At which strain along the line at right angles to a shortest lattice vector under uniaxial stress does the electron affinity of GaS (single layer) come to 3.855 eV, within 0.005 eV? The search answers this with PBE calculations in VASP 6.6.1. Calculations are available only at -0.5, 0, +0.5 and +1 %.

The search starts at 0 %. The result is 3.816 eV. The target is higher than this. To learn which way to go, a second run is made at +0.5 %. It yields 3.852 eV. The target of 3.855 eV is reached within the tolerance. The search ends after two runs.